Identifying a crystal with a given net spin moment per atom among crystals that contain boron

We sought to identify which of 14 crystals that contain boron has a net spin moment per atom of 0.60 μB, to within 0.03 μB, by calculating the net spin moment per atom of one candidate at a time with WC in FLEUR. Structural relaxation had been performed separately, using PBEsol, before the properties were calculated.

For reference, the previously calculated density of states near the Fermi level of each candidate is given in the table.

\begin{tabular}{lr}
\hline
candidate & DOS within 0.2 eV of the Fermi level (states/eV per atom) \\
\hline
FeCo2NiB2 (Cm) & 1.054 \\
FeB2 (P6/mmm) & 0.645 \\
MnWB8 (P2/m) & 0.147 \\
Mn2AlB2 (Cmmm) & 0.523 \\
MnB (Cmcm) & 0.663 \\
CoNiB (Fmmm) & 0.872 \\
MnCr4FeB4 (P4/m) & 0.765 \\
MnCrB8 (P2/m) & 0.208 \\
Fe2CoPtB4 (Pm) & 0.514 \\
CoPdB (Fmmm) & 0.852 \\
Fe2CoNiB4 (Pm) & 0.493 \\
FeB (Pnma) & 0.778 \\
GaFe3B (Pm-3m) & 0.769 \\
CoPtB (Fmmm) & 0.975 \\
\hline
\end{tabular}

For crystals that contain boron, previous calculations indicate that those with a higher density of states near the Fermi level mostly also have a larger net spin moment per atom, and the next candidate was chosen on this basis. For the first candidate, Mn2AlB2, the calculation gave 0.13 μB. The result lies below the target. The next candidate, CoPtB, has a higher density of states near the Fermi level (0.975 states/eV per atom) and gave 0.35 μB. To raise the value, a candidate with a higher density of states near the Fermi level was selected. FeCo2NiB2, with 1.054 states/eV per atom, gave 0.60 μB. As the value lies within the tolerance, this is the crystal sought, found after three runs.